Problem: which of 10 crystals that contain silicon has a minimum direct gap of 1.1 eV, within 0.2 eV? The minimum direct gap is calculated with LAK in VASP, one candidate at a time. The crystal structures were relaxed beforehand with another method, PBEsol.

Already available for every candidate is its mean atomic mass:

```json
[
  {"candidate": "Si2Ge", "structure": "Cm", "mean atomic mass (u)": 43},
  {"candidate": "ZnSiN2", "structure": "R3m", "mean atomic mass (u)": 30},
  {"candidate": "SiGeSn2O8", "structure": "P-4m2", "mean atomic mass (u)": 39},
  {"candidate": "Si3Sn", "structure": "P3m1", "mean atomic mass (u)": 51},
  {"candidate": "ZrSiO4", "structure": "P6_3mc", "mean atomic mass (u)": 31},
  {"candidate": "Si7PbC8", "structure": "P3m1", "mean atomic mass (u)": 31},
  {"candidate": "SiO2", "structure": "I4/mmm", "mean atomic mass (u)": 20},
  {"candidate": "Si3Ge3N8", "structure": "R-3m", "mean atomic mass (u)": 30},
  {"candidate": "Si3N4", "structure": "Fd-3m", "mean atomic mass (u)": 20},
  {"candidate": "Si2GeP4", "structure": "P2_1/m", "mean atomic mass (u)": 36}
]
```

Since earlier results for crystals that contain silicon mostly pair a higher mean atomic mass with a smaller minimum direct gap, this trend directs the search.

First comes Si3Ge3N8. Its minimum direct gap is 3.8 eV.

Since the value is too high, the search moves to a higher mean atomic mass. The choice is Si2Ge (43 u), which gives 1.1 eV.

That matches the target of 1.1 eV, and the search stops after two runs.